At which biaxial strain in the (100) plane does the minimum direct gap of Si2GeN4 (Pm) come to 3.499 eV, within 0.020 eV? Calculations with PBEsol in CP2K 2026.2 answer this. The geometries rest on a prior relaxation with PBE, a different method from the one used for the values. Runs are possible at -1.5, -0.75, 0, +0.75 and +1.5 % only.

The first run, at 0 %, gives 3.583 eV. This is above the target. One run does not show which way to move, so a second run follows at +1.5 %. It gives 3.397 eV. By a linear estimate from the last two runs, the target lies at about +0.68 %. At the nearest setting, +0.75 %, the result is 3.496 eV. This lies within the tolerance, so the search stops here.